This section searches 13 crystals of space group P-4m2 that contain carbon for one whose Debye temperature equals 483.66 K, allowing a deviation of 10.00 K. Each candidate is calculated separately in UPET with PET-MAD-S 1.6.

The following table lists the known mean atomic mass of each candidate.

```
candidate    mean atomic mass (u)
Si2GeC                         35
HfSnC2                         80
Ca3Hf3Ge2C2                    82
Ge3C                           57
ZrSiC2                         36
WSiC2                          59
SiGeC6                         22
HfSiC2                         58
TiSiC2                         25
TiSnC2                         48
TiVC2                          31
Si3C                           24
Ca3Hf3Si2C2                    74
```

Among crystals of space group P-4m2 that contain carbon, a higher mean atomic mass has generally been found to accompany a lower Debye temperature in earlier results. The selection of candidates is guided accordingly.

As the first candidate, SiGeC6 is calculated, yielding a Debye temperature of 1231.80 K.

This value is too high, so a crystal with a higher mean atomic mass is considered next: Ca3Hf3Ge2C2, whose mean atomic mass is 82 u. It gives 362.47 K.

Linear estimation from the two latest results indicates a mean atomic mass of about 74 u. Of those remaining, Ca3Hf3Si2C2 (74 u) is the nearest, and it gives 403.14 K.

A straight line through the last two results places the target at a mean atomic mass of about 58 u. Of the remaining candidates, HfSiC2 comes nearest, with 58 u, and it gives 411.18 K.

To raise the result, a candidate with a lower mean atomic mass is selected, namely TiSnC2 (48 u). It yields 453.38 K.

The straight line defined by the last two results reaches the target at a mean atomic mass of approximately 41 u. The next calculation is therefore made for ZrSiC2, whose mean atomic mass of 36 u is closest, and gives 512.48 K.

Judging from the results and the rule that guided the search, the wanted crystal should have a mean atomic mass between 36 u and 48 u. Since no untried candidate falls in this range, the search stops at this point. In all, six runs were made. The closest was ZrSiC2, at 512.48 K, compared with a target of 483.66 K.